## Finding a crystal with a given minimum direct gap among crystals of three elements

The question is which of 13 crystals of three elements has a minimum direct gap of 1.433 eV within 0.100 eV. To answer it, we calculate the minimum direct gap with PBE in VASP 6.6.1, taking the candidates one by one. The following table summarises the formation energy for all candidates, as obtained in earlier calculations.

```
candidate          formation energy (eV/atom)
HfSn3O8 (R-3m)                         −1.864
Tl2BrCl (P4/mmm)                       −0.947
TiSiC2 (Pm)                            −0.139
CaPdCl6 (R-3)                          −1.085
SnPb4Te5 (I4/mmm)                      −0.390
CaAg2O2 (C2/c)                         −1.206
LaScO3 (P-3m1)                         −3.321
SrZrN2 (R-3m)                          −1.333
ZrHfS4 (Pmmn)                          −1.315
Ca2PbF6 (P-3m1)                        −3.400
LiNbO3 (Cmcm)                          −2.513
SnSiO4 (Pnc2)                          −1.996
Al4AsP3 (Amm2)                         −0.589
```

For crystals of three elements, earlier results suggest that the formation energy and the minimum direct gap tend to move in opposite directions: a higher formation energy mostly comes with a smaller minimum direct gap. This helps us choose among the candidates. We start with Ca2PbF6, whose minimum direct gap comes out as 5.031 eV. This is too high, so a crystal with a higher formation energy is chosen next: SnPb4Te5, with a formation energy of −0.390 eV/atom. It gives 0.576 eV. If we draw a straight line through the last two results, the target falls at a formation energy of roughly −0.969 eV/atom. The closest remaining candidate is Tl2BrCl, at −0.947 eV/atom, which yields 2.062 eV. A straight line through the last two results puts the target at a formation energy of about −0.711 eV/atom. Of the crystals left, Al4AsP3 comes nearest, with −0.589 eV/atom, and it gives 1.469 eV. Since this is within the tolerance of the target, this crystal is the one we were looking for.